Search among crystals that contain iodine by bulk modulus

Among 12 crystals that contain iodine, a crystal with a bulk modulus of 22 GPa within 1 GPa is sought. The bulk modulus is calculated for one candidate at a time, with MACE-MPA-0 in MACE. Listed below is the mean nearest-neighbour distance of every candidate, as known from earlier calculations.

| candidate | mean nearest-neighbour distance (Å) |
|---|---|
| Ca4CSI2 (C2/m) | 2.766 |
| CsTlI2 (P4/mmm) | 3.828 |
| BaZrPI (R3m) | 2.894 |
| SrI2 (fluorite) | 3.486 |
| Li2IBr (P4/mmm) | 2.880 |
| Na3LiI4 (P-43m) | 2.937 |
| ThPbI2Br4 (Cc) | 2.934 |
| K3I2Cl (P-3m1) | 3.412 |
| Cs2AuPI6 (P4/mmm) | 3.087 |
| BaLi4Se2I2 (P4/mmm) | 2.781 |
| Cs2AgSbI6 (P4/mmm) | 3.233 |
| CuRu2P2I2 (F-43m) | 2.402 |

Among crystals that contain iodine, a larger mean nearest-neighbour distance has mostly gone with a lower bulk modulus in earlier results. The choice of candidate is guided by this. The bulk modulus of ThPbI2Br4, taken first, comes out as 11 GPa. With the result too low, Ca4CSI2 is calculated next, as its mean nearest-neighbour distance of 2.766 Å is smaller. The value obtained is 38 GPa. By linear estimate, the target corresponds to a mean nearest-neighbour distance of about 2.866 Å. The next candidate is therefore Li2IBr, whose mean nearest-neighbour distance is 2.880 Å. It gives 22 GPa. This result is close enough to 22 GPa, and the crystal is taken as the one sought. In total, three runs were made.